It is to be found which of 9 crystals that contain indium reaches a maximum zone-centre phonon frequency without LO shift of 692.05 cm⁻¹ to within 20.00 cm⁻¹. For this, LDA calculations in CP2K 2026.2 are run on one candidate at a time. Values of mean nearest-neighbour distance from earlier calculations are given below for each candidate.

```
candidate	mean nearest-neighbour distance (Å)
In2TeSe (R3m)	2.7205
In2Ge2Te5 (P-3m1)	2.8640
InTlTe3 (R3m)	2.9774
GaInCu2O4 (P-3m1)	1.8890
InTlSe2 (I4/mcm)	2.7965
AlGaInN3 (P3m1)	1.9376
InTlS2 (R-3m)	2.7481
GaIn2Bi3 (I-4m2)	2.8013
ScInN2 (R3m)	2.0870
```

For crystals that contain indium, it is known from earlier results that a larger mean nearest-neighbour distance mostly goes with a lower maximum zone-centre phonon frequency without LO shift. Candidates are chosen with this in mind. A first calculation was made for In2TeSe, giving 215.26 cm⁻¹. The value is too low. The search moves to a smaller mean nearest-neighbour distance. For AlGaInN3, with 1.9376 Å, the result is 771.80 cm⁻¹. Drawing a straight line through the last two results gives a mean nearest-neighbour distance of about 2.0498 Å for the target. Among those left, ScInN2 (2.0870 Å) is nearest, and it yielded 604.88 cm⁻¹. The search has been concluded without a match. On the basis of the results obtained so far and the rule used to guide the search, the wanted crystal is expected to have a mean nearest-neighbour distance between 1.9376 Å and 2.0870 Å, but none of the untried candidates falls in that range. The closest result, 771.80 cm⁻¹, was obtained for AlGaInN3.